The density of Al2AsP (R3m) should come to 3.186 g/cm³ (tolerance 0.008 g/cm³). The biaxial strain in the (11-20) plane is varied, and each setting is calculated with PBE+D4 in CP2K. Calculations are limited to -3.6, -2.4, -1.2 and 0 %.

At −1.2 % the result is 3.131 g/cm³.

Stretching a crystal usually lowers its density. With the value too low, that points to −2.4 % as the next setting. Result: 3.182 g/cm³.

This meets the target of 3.186 g/cm³. Search ends.